ZnGa6SiN8 (Pm): setting the density by way of the pressure

The question here is at which pressure the density of ZnGa6SiN8 (Pm) reaches 5.903 g/cm³, within 0.020 g/cm³, and we answer it with PET-OMat-S calculations in UPET. We're limited here, because the only settings available for a run are 0, 3, 6, 9 and 12 GPa.

First we try 0 GPa. That gives 5.641 g/cm³. The value so far is too low, and since pressure raises the density, the next setting to try is 6 GPa, which gives 5.830 g/cm³.

A straight line through the last two runs reaches the target at about 8.3 GPa. The nearest setting we can use is 9 GPa, and it gives 5.917 g/cm³. That is close enough, and with three runs made the search is finished.